For FeNiPt (P3m1), the question was which biaxial strain in the (0001) plane would bring the in-plane stress to -11.729 GPa, within 1.000 GPa. Runs with PBEsol in Quantum ESPRESSO were made to settle it. Calculations were limited to the settings -2, -1, +1 and +2 %.

We began at -1 % and obtained -5.265 GPa.
Given a value that was too high, and given that more stretching needs more tensile stress, the search moved to -2 %. The calculation returned -11.228 GPa.
With the result inside the tolerance around the target of -11.729 GPa, the search finished after two runs.